At which shear strain between [0001] and [11-20] does the mean nearest-neighbour distance of NbMoN2 (P-6m2) reach 2.1269 Å, within 0.0020 Å? Calculations with PBEsol in VASP answer this. The available runs use 0, +1.12, +2.25 and +3.38 %, and nothing lies in between.

Starting at 0 %, we find 2.1647 Å. The search starts at the end of the available range, but the value there is too high. As a result, every remaining candidate lies on one side, and +1.12 % comes next. It yields 2.1518 Å. A linear estimate gives about +3.3 %. Since +3.38 % is the nearest available setting, we run it and get 2.1265 Å. The search ends here, since the result matches 2.1269 Å within the tolerance.